At which pressure does the lattice parameter b of CoNiAsP (Pmm2) reach 4.900 Å, within 0.007 Å? Calculations with r2SCAN in VASP 6.6.1 are used to answer this question. Within this study, a crystal can be computed at 0, 4, 8 and 16 GPa only.

At 0 GPa, the starting point, the calculation returns 4.953 Å.

It is well established that pressure usually shortens the lattice parameters. As the current result was too high, the setting 4 GPa was the sensible next choice, and it returned 4.915 Å.

The step helped but fell short, so the setting is pushed on to 8 GPa, giving 4.881 Å.

Between the neighbouring settings 4 GPa and 8 GPa, the results straddle 4.900 Å, and neither is close enough to count as a success. Of the two, 4 GPa comes nearer, giving 4.915 Å. A linear estimate places the target at roughly 5.8 GPa.